The question is which of 14 crystals of space group F-43m has a shear modulus equal to 69.2 GPa to within 6.0 GPa. Candidates are calculated one after another with PBEsol, using GPAW 26.7.0. Values of volume per atom for all candidates are available from earlier calculations and are given in the table.

```
candidate	volume per atom (Å³)
Si7PbC8	11.211
Li2ZnGe	14.151
Li2CdPt	15.563
AlCoNiRu	11.910
LuYAgOs	19.929
Li2AlPd	13.899
LiGaInPt	15.829
CsKNiF6	17.354
CsKPdF6	18.204
Li2MgCd	18.770
Si7GeC8	10.603
HfGeO4	25.711
Li2InCd	18.369
Si7SnC8	11.025
```

The choice is guided by earlier results for crystals of space group F-43m: in these, the shear modulus is mostly lower where the volume per atom is larger.

Candidate 1: Si7SnC8. Calculated shear modulus: 161.9 GPa.

Since the value exceeds the target, the search moves to a larger volume per atom. CsKNiF6, at 17.354 Å³, gives 7.5 GPa.

The two most recent results, on a straight line, reach the target at a volume per atom of approximately 14.825 Å³. Calculated next: Li2ZnGe (14.151 Å³), with 42.9 GPa.

Assuming a linear relation between the last two points gives 11.771 Å³. The remaining candidate closest to this in volume per atom is AlCoNiRu (11.910 Å³). Its value is 72.8 GPa.

AlCoNiRu meets the target with 72.8 GPa. The search required four runs.